The target is a lattice parameter c of 6.2873 Å for Si3Ge (P3m1), within 0.0020 Å. I varied the pressure and calculated each setting with Tersoff in LAMMPS 22 Jul 2025. I can only run it at 0, 0.5, 1 and 2 GPa.

Starting at 0.5 GPa, I got 6.3213 Å. Right now the value is too high. Since pressure usually shortens the lattice parameters, I moved to 2 GPa. The value there is 6.2886 Å. That result meets the target within the tolerance. No further runs are needed.